Aim: a crystal among 11 crystals of space group I-4 with an effective hole mass of 0.373 mₑ, within 0.050 mₑ. Method: PBEsol in GPAW, one candidate at a time.

From earlier calculations I already have the minimum direct gap for every candidate:

```
candidate    minimum direct gap (eV)
AlInAg2Te4                       0.6
YV2BiO8                          2.4
In2CdTe4                         0.8
In2HgTe4                         0.5
MgCdGe2P4                        1.4
MgCuAgSiSe4                      0.6
YTi2NbO8                         2.5
Ga2HgS4                          1.6
Ga2CdTe4                         1.1
AlCuSn2P4                        0.6
LiGa2CuSe4                       0.9
```

Earlier results for crystals of space group I-4 show that those with a larger minimum direct gap mostly have a larger effective hole mass. I use this to guide the choice of the next candidate.

1. The first candidate is MgCdGe2P4, which gives 0.249 mₑ.
2. With the result below the target, I go to a larger minimum direct gap and calculate YV2BiO8 (2.4 eV). It gives 1.454 mₑ.
3. From a straight line through the previous two points, I expect the target at a minimum direct gap of roughly 1.5 eV. I calculate Ga2HgS4 (1.6 eV), the nearest one left, and obtain 0.377 mₑ.

This crystal is the one I was looking for, so the search ends here.